### Protocol: finding a chosen minimum direct gap within a set of crystals with the spinel structure

Out of 8 crystals with the spinel structure we seek one whose minimum direct gap is 0.478 eV to within 0.050 eV, computing the minimum direct gap for one candidate at a time with PBEsol in VASP 6.6.1. The table below summarises the mean nearest-neighbour distance for each candidate, taken from earlier calculations.

```
candidate,mean nearest-neighbour distance (Å)
Lu2HgS4,2.58
Ga2CdS4,2.46
Zn2SnO4,2.02
SiSn2N4,1.92
Y2CdSe4,2.70
Li2WO4,1.89
Sc2ZnS4,2.40
Cu2WO4,1.92
```

Among crystals with the spinel structure, a larger mean nearest-neighbour distance has mostly gone together with a smaller minimum direct gap in earlier results. The search uses this as a guide.

We start with SiSn2N4. Its minimum direct gap comes out as 1.506 eV.

Since the value is too high, the next crystal should have a larger mean nearest-neighbour distance. The choice is Zn2SnO4, at 2.02 Å, and it yields 0.438 eV.

The search stops at Zn2SnO4, whose value of 0.438 eV is close enough to 0.478 eV. It took two runs.